### Finding a crystal with a chosen surface energy among films that contain gold

Among 10 films that contain gold, I want one whose surface energy is 1.16 J/m², within 0.02 J/m². I run EAM in LAMMPS, one candidate after another. Each candidate's mean nearest-neighbour distance, taken from earlier calculations, is shown below.

```
candidate     crystal structure    film  mean nearest-neighbour distance (Å)
AgAu5(100)                 C2/m  14.3 Å                                2.819
AuPd2(001)                 Cmcm   4.0 Å                                2.700
Au3Pd(100)               I4/mmm   8.1 Å                                2.769
Ag2Au(10-11)          CdI2 type   9.6 Å                                2.809
Cu2Au(11-20)          CdI2 type   5.4 Å                                2.515
AlAu4(10-11)               R-3m  10.3 Å                                2.768
Ni2Au(100)                 C2/m  13.1 Å                                2.539
AuW(110)              CsCl type  13.6 Å                                2.785
NiAu2Pd(110)             P4/mmm   4.1 Å                                2.599
CuAu3(110)               P4/mmm   6.1 Å                                2.624
```

I rely on a trend seen in earlier results for films that contain gold: a larger mean nearest-neighbour distance usually means a lower surface energy.

1. I begin with AuPd2(001) and get a surface energy of 1.45 J/m².
2. The result is above the target, so the next pick has a larger mean nearest-neighbour distance. That is AgAu5(100), with 2.819 Å, and it gives 1.00 J/m².
3. Below target. The next choice is Au3Pd(100), with a smaller mean nearest-neighbour distance of 2.769 Å, giving 1.17 J/m².

This is the crystal I was looking for.